Among 11 crystals that contain scandium, one with a volume per atom of 11.10 Å³, within 0.80 Å³, is sought. Candidates are calculated one at a time with r2SCAN+rVV10 in VASP.

Known for all candidates is the mean atomic mass, listed here:

```
candidate,structure,mean atomic mass (u)
ScPbPBr2,P-6m2,88.59
YScAg2S4,Cmm2,59.73
ScGeSbTe4,R3m,107.11
ScNbF8,Amm2,28.98
ScGa2BN4,P3m1,31.41
YSc2InN4,I4/mmm,43.71
YScGaN3,I4mm,40.93
ScAl2BiO6,I-42m,40.39
ScInN2,P3m1,46.95
ScHfSb,P4/nmm,115.07
ScInAsCl,R3m,67.54
```

Within crystals that contain scandium, mean atomic mass and volume per atom mostly rise together in earlier results, with a higher mean atomic mass giving a larger volume per atom. This guides which candidate comes next.

ScHfSb comes first. Its volume per atom is 22.68 Å³.

Since the value is too high, ScInAsCl follows, with its lower mean atomic mass of 67.54 u. The result is 29.10 Å³.

ScInAsCl goes the wrong way, which shows that mean atomic mass is not all that matters. The search continues from here. Since the value is too high, ScNbF8 follows, with its lower mean atomic mass of 28.98 u. The result is 11.58 Å³.

This crystal is the one that was looked for, so the search ends here.